**Finding the biaxial strain in the (001) plane at which GaSb (zinc blende) reaches a target mean nearest-neighbour distance**

At what biaxial strain in the (001) plane is the mean nearest-neighbour distance of GaSb (zinc blende) equal to 2.621 Å, within 0.002 Å? We answer with r2SCAN runs in VASP 6.6.1. The search is restricted to -3.6, -2.4, -1.2 and 0 %, since no other settings can be run.

Start at 0 %: the result is 2.657 Å.

With the value too high and given that stretching a crystal usually moves its atoms apart, the search moves to −2.4 %. Result: 2.633 Å.

A straight line through the last two runs reaches the target at about −3.6 %. The nearest available setting is −3.6 %, which gives 2.621 Å.

This is within the tolerance, and the search stops here, after three runs.